Selecting from crystals that contain tin by band gap

We search 12 crystals that contain tin for one with a band gap of 1.24 eV to within 0.07 eV. Candidates are calculated one after another using PBE+D3(BJ) in SIESTA. The crystal structures had been relaxed with PBEsol before these calculations.

The following table gives the mean atomic mass, which is known for all candidates.

```json
[
  {"candidate": "Cs2SnPbCl6 (P4/mmm)", "mean atomic mass (u)": 80.44},
  {"candidate": "CsSnCl3 (cubic perovskite)", "mean atomic mass (u)": 71.59},
  {"candidate": "Li8SnO6 (R-3)", "mean atomic mass (u)": 18.01},
  {"candidate": "ZnSnO3 (C2/m)", "mean atomic mass (u)": 46.42},
  {"candidate": "MgSn2O5 (Cmcm)", "mean atomic mass (u)": 42.71},
  {"candidate": "SiGe2SnO8 (P2/m)", "mean atomic mass (u)": 35.00},
  {"candidate": "Na2SnO2 (P2_12_12_1)", "mean atomic mass (u)": 39.34},
  {"candidate": "Cs4Sn3PbCl12 (Im-3m)", "mean atomic mass (u)": 76.02},
  {"candidate": "MgZnSn2O6 (R3)", "mean atomic mass (u)": 42.31},
  {"candidate": "Rb2SrSnIBr5 (Pmmm)", "mean atomic mass (u)": 90.37},
  {"candidate": "Ba3SrSn4O12 (Pmm2)", "mean atomic mass (u)": 58.32},
  {"candidate": "GeSnO4 (Cmmm)", "mean atomic mass (u)": 42.56}
]
```

Earlier results for crystals that contain tin show that those with a higher mean atomic mass mostly have a smaller band gap. This tendency guides the choice among the candidates.

The first candidate is Li8SnO6, with a band gap of 4.02 eV.

The result lies above the target. Moving to a higher mean atomic mass, we calculate Cs2SnPbCl6 (mean atomic mass 80.44 u) and find 1.22 eV.

With this result, the crystal sought has been found, after two runs in total.